Setting the mean nearest-neighbour distance of GaSb (zinc blende) by adjustment of the biaxial strain in the (001) plane

To find the biaxial strain in the (001) plane that brings the mean nearest-neighbour distance of GaSb (zinc blende) to 2.6535 Å within 0.0020 Å, a series of PBEsol calculations was run in VASP. Calculations are, however, available only at -2.4, -1.2, 0, +1.2 and +2.4 %, so the answer must be drawn from these settings alone.

A first calculation at 0 % produces 2.6466 Å. +1.2 % is the setting taken next. The reasoning is straightforward: the value is at present too low, and stretching a crystal usually moves its atoms apart. At +1.2 % the calculation gives 2.6582 Å. The search ends without success. Settings 0 % and +1.2 % are adjacent and bracket the target of 2.6535 Å, yet both results fall outside the tolerance. Of these, +1.2 % comes closest, giving 2.6582 Å, and a straight line between the two results would meet the target at roughly +0.7 %.